Search over the strain along [001] under uniaxial stress for a target band gap of AgBiO2 (C2/m)

Calculations with PBEsol in VASP 6.6.1 were used to establish the strain along [001] under uniaxial stress at which AgBiO2 (C2/m) attained a band gap of 1.05 eV, with a tolerance of 0.01 eV. The grid of settings comprised -1.2, 0, +1.2 and +2.4 % only.

The first run, at +2.4 %, gave 1.19 eV. The starting run was made at the end of the available range, and its value was too high. Only settings on one side were left, and 0 % was tried next. It gave 1.07 eV. The target had not yet been reached, although the last step went the right way, so the next run was made at −1.2 %, with the result 1.02 eV. The search ended without a suitable setting. The results for the neighbouring settings −1.2 % and 0 % bracketed the target of 1.05 eV, yet both lay outside the tolerance. Of the two, 0 % came closest, giving 1.07 eV, and a straight line between them reached the target at roughly −0.5 %.

The following table summarizes every run carried out for this section, in chronological order.

| strain (%) | band gap (eV) |
|---|---|
| 2.4 | 1.19 |
| 0 | 1.07 |
| −1.2 | 1.02 |